To find the biaxial strain in the (001) plane that brings the strain normal to the plane of Hf2NiPtSi4 (Pm) to −0.87 % (tolerance 0.20 %), we ran a series of PET-OMat-S calculations in UPET. Within this study, runs can be made at -1.5, -0.75, +0.75 and +1.5 % and at no other setting.

Starting from −0.75 %, we obtain 0.83 %. At this stage the result was too high. It is known that a crystal that is stretched in a plane usually gets thinner across it, so +1.5 % was chosen next, giving −1.63 %. At +0.75 %, the setting closest to the linear estimate of +0.80 %, the result is −0.85 %. No further settings were tried, as this value falls within the tolerance. The search thus required three runs.